For GaN (wurtzite), which share of Ga replaced by Al gives a band gap of 3.73 eV? Within 0.10 eV is close enough. Calculations with HSE06@PBE in GPAW 26.7.0 will tell. The calculations used structures already relaxed with a different method, PBE. Bear in mind that the runs are limited to 0, 33.3, 50, 83.3 and 100 %.

To begin, we take 0 %. This yields 2.92 eV. Starting at an extreme setting gave a value that was too low. Only one direction is now open. The next run uses 50 % and returns 4.15 eV.

A linear estimate from the last two points puts the target near 33 %. We run at 33.3 %, the closest setting on offer, and get 3.78 eV. That is close enough to 3.73 eV. The search stops after three runs.